**Tuning the volume per atom of WMo3Se8 (P-6m2) by biaxial strain in the (0001) plane**

Which biaxial strain in the (0001) plane gives WMo3Se8 (P-6m2) a volume per atom of 19.67 Å³, within 0.02 Å³? Runs with LDA in Quantum ESPRESSO settle it. Calculations can be done at 0, +0.5, +1 and +1.5 % and at no other setting.

A run at 0 % yields 19.37 Å³. The value so far is too low. Since stretching a crystal usually gives it more volume, the next setting is +0.5 %. It gives 19.53 Å³.

A linear estimate from the last two runs puts the target near +0.94 %. The closest setting, +1 %, gives 19.67 Å³. Close enough to the target. Search finished after three runs.